Crystals that contain nitrogen screened for electronic permittivity

Which of 11 crystals that contain nitrogen has an electronic permittivity of 6.7, within 0.2? The electronic permittivity is calculated with PBE in Quantum ESPRESSO, one candidate at a time. Before the property calculations, each structure was relaxed with LDA.

Earlier calculations already provide the band gap for each candidate. These values are:

\begin{tabular}{lr}
\hline
candidate & band gap (eV) \\
\hline
Li3N (P6\_3/mmc) & 1.3 \\
YScInN3 (P3m1) & 1.2 \\
Zr2SN2 (P6\_3/mmc) & 0.6 \\
ScAlN2 (P-6m2) & 1.8 \\
YScAlN3 (P3m1) & 0.3 \\
Al3InN4 (Pm-3m) & 2.2 \\
GaN (wurtzite) & 2.1 \\
ScInN2 (P3m1) & 1.6 \\
YScGaN3 (P3m1) & 0.8 \\
AlN (wurtzite) & 4.3 \\
BN (wurtzite) & 5.2 \\
\hline
\end{tabular}

The search draws on a trend seen earlier for crystals that contain nitrogen: a larger band gap mostly comes with a lower electronic permittivity.

For Al3InN4, the first candidate, the electronic permittivity comes out at 5.9. The result falls short of the target. Moving to a smaller band gap, we take ScAlN2 (1.8 eV), which gives 6.1. Linear estimate from the last two results: a band gap of about 0.6 eV. Nearest remaining candidate: Zr2SN2 (0.6 eV). Result: 9.6. Joining the last two results by a straight line gives a band gap of roughly 1.6 eV. Among those left, ScInN2 is nearest at 1.6 eV. It yields 6.7. With this result the crystal in question is found, after four runs.